At which strain along [010] under uniaxial stress does the density of Ti3MoCN (Imm2) come to 5.96 g/cm³, within 0.01 g/cm³? Calculations with PBEsol in Quantum ESPRESSO 7.5 answer the question. A run is possible at -3, -1.5, 0, +1.5 and +3 %, and at no setting in between or beyond.

Starting at +1.5 %, the calculation gives 5.82 g/cm³. The current value is too low, and stretching a crystal usually lowers its density. The search therefore continues with -1.5 %, where it finds 5.92 g/cm³. A straight line through the last two runs reaches the target at about -2.7 %. The nearest available setting is -3 %, which gives 5.97 g/cm³. The target, 5.96 g/cm³, is reached within the tolerance, and the search stops.

This table collects the runs described so far and keeps their order of execution.

```
strain (%)	density (g/cm³)
1.5	5.82
-1.5	5.92
-3	5.97
```